This example searches among 11 crystals of space group Cmm2 that contain oxygen. The goal is a minimum direct gap of 1.88 eV, within 0.10 eV. Each run calculates one candidate with r2SCAN in VASP. The mean atomic mass is known in advance for each crystal. Here are the values.

| candidate | mean atomic mass (u) |
|---|---|
| Nb2MoO8 | 37.3 |
| Mg2TaSb3O12 | 43.7 |
| MgSn2O3 | 51.6 |
| Hf2SiSnO8 | 52.6 |
| ZnSn2O3 | 58.5 |
| HfGeSn2O8 | 51.4 |
| TiIr2WO8 | 62.0 |
| NbVIr2O8 | 54.7 |
| Hf2SiGeO8 | 48.8 |
| Ta2MoO8 | 53.3 |
| Hf2TaIrO8 | 71.5 |

Earlier results for crystals of space group Cmm2 that contain oxygen show that those with a higher mean atomic mass mostly have a smaller minimum direct gap. We use this to choose the next candidate.

The first candidate is NbVIr2O8. Its minimum direct gap comes out as 0.53 eV.

The value falls short of the target. Next is Mg2TaSb3O12, with a lower mean atomic mass, namely 43.7 u. The calculation gives 2.62 eV.

Fit a straight line to the last two results. The target then lies at a mean atomic mass of roughly 47.6 u. So we take Hf2SiGeO8, whose mean atomic mass is 48.8 u. It gives 3.45 eV.

The value for Hf2SiGeO8 went away from the target. The mean atomic mass is clearly not the only factor. The search continues. We are too high. A crystal with a higher mean atomic mass should help. Ta2MoO8 has 53.3 u and gives 1.89 eV.

The calculation for Ta2MoO8 gives 1.89 eV, within the tolerance. The answer is Ta2MoO8, found after four runs.